This search looks among 12 films that contain niobium for one with a density of states near the Fermi level of 0.722 states/eV per atom, within 0.030 states/eV per atom. Candidates are calculated one by one with PBEsol in GPAW.

We start from known values of the mean nearest-neighbour distance. Earlier calculations give them for all candidates, as listed below.

| candidate | crystal structure | film | mean nearest-neighbour distance (Å) |
|---|---|---|---|
| ScNbSiGe(010) | Pmc2_1 | 10.4 Å | 2.560 |
| TiNbGe2(010) | Cmmm | 7.0 Å | 2.610 |
| ZrNbC2(10-10) | R-3m | 4.6 Å | 2.083 |
| NbMo(010) | Cmmm | 18.2 Å | 2.727 |
| HfNb2MoC4(010) | C2/m | 4.7 Å | 2.127 |
| TaNbC2(110) | P4/mmm | 11.1 Å | 2.167 |
| Ta3Nb2Mo10(0001) | – | 14 Å, Nb at the surface | 2.647 |
| TiNbRu2(110) | Heusler | 4.4 Å | 2.535 |
| TaNb(010) | Cmmm | 7.0 Å | 2.785 |
| Hf3Nb2W5C5(11-20) | – | 8 Å, Nb at the surface | 2.097 |
| HfNb2B6(11-20) | – | 9 Å, Hf at the surface | 1.977 |
| Ta2NbIr(110) | Heusler | 4.5 Å | 2.631 |

Among films that contain niobium, a larger mean nearest-neighbour distance mostly goes with a higher density of states near the Fermi level. This follows from earlier results and guides the search.

1. Ta3Nb2Mo10(0001) is the first candidate. It gives 0.650 states/eV per atom.
2. This is too low, so the next candidate has a larger mean nearest-neighbour distance: NbMo(010), with 2.727 Å. It gives 0.750 states/eV per atom.

The result is close enough to the target of 0.722 states/eV per atom. This crystal is the answer, found after two runs.